### Finding the biaxial strain in the (001) plane that gives VZn3 (Cu3Au type) a chosen volume per atom

The aim here is a volume per atom of 13.25 Å³ for VZn3 (Cu3Au type), to within 0.04 Å³, by adjusting the biaxial strain in the (001) plane. Each trial is a calculation with PBE in the unnamed plane-wave code. Only the following settings can be computed: -4.5, -3, -1.5 and 0 %.

The first run, at -1.5 %, gives 13.76 Å³.
It is known that stretching a crystal usually gives it more volume. Because the result obtained so far is too high, the next run uses -4.5 %, and it yields 13.26 Å³.
This result is within the tolerance, which brings the search to an end.